# Selecting from crystals of two elements by their effective electron masses

The task is to find, among 11 crystals of two elements, one whose effective electron mass is 0.122 mₑ within 0.020 mₑ. Candidates are calculated one by one with PBE+D3, using CP2K 2026.2. The table that follows lists the band gap of each candidate, taken from earlier calculations.

| candidate | band gap (eV) |
|---|---|
| NaS (P6_3/mmc) | 1.2 |
| CdS (wurtzite) | 1.1 |
| CaS (rock salt) | 2.6 |
| Al4C3 (R-3m) | 1.4 |
| Ba2O3 (I4_1md) | 2.9 |
| MgCl2 (rutile) | 4.2 |
| PbO (Pbcm) | 1.9 |
| K3Sb (P6_3/mmc) | 0.4 |
| SiS2 (C2) | 2.1 |
| SO3 (R-3c) | 1.6 |
| CO2 (Fddd) | 5.3 |

Among crystals of two elements, a larger band gap has mostly gone together with a larger effective electron mass in earlier results, and the search makes use of this. The first candidate is SiS2, whose effective electron mass comes out at 0.636 mₑ. Being too high, the value points to a smaller band gap. Accordingly, K3Sb (0.4 eV) is calculated next, giving 0.117 mₑ. Here the target of 0.122 mₑ is met, and the crystal in question has been found after two runs.